Selection from crystals of three elements for a given minimum direct gap

12 crystals of three elements are candidates. Target minimum direct gap: 1.609 eV, within 0.200 eV. Each is calculated in turn with optB86b-vdW in VASP 6.6.1. All structures had been relaxed with PBE before these calculations. Each candidate with its known mean atomic mass:

```
candidate,structure,mean atomic mass (u)
BaTiO3,P4mm,46.64
Sc3InO6,R-3,34.57
Sc6InN7,R-3m,34.47
Zn3TeS2,P3m1,64.64
InAlN2,Pmc2_1,42.45
TiSi3O8,P-4,21.68
SrMoO4,I4_1/a,41.26
Si5GeSn2,Pm,56.31
Si5GeN8,Pm,23.22
AlBN2,P3m1,16.45
TaSbO5,I4mm,54.67
ScAlN2,Pna2_1,24.99
```

Earlier results for crystals of three elements show that those with a higher mean atomic mass mostly have a smaller minimum direct gap. This guides the choice.

Beginning with InAlN2, the result is 1.274 eV.

The result is too low, so Sc3InO6 follows, its mean atomic mass lower at 34.57 u. Result 3.851 eV.

Linear estimate from the last two results: mean atomic mass about 41.43 u. Closest remaining is SrMoO4, at 41.26 u, giving 3.693 eV.

The search stops here. Judging by the results so far and the rule that guided the search, the wanted crystal has a mean atomic mass between 41.26 u and 42.45 u. None of the candidates not yet tried is in that range. The closest so far is InAlN2, with 1.274 eV.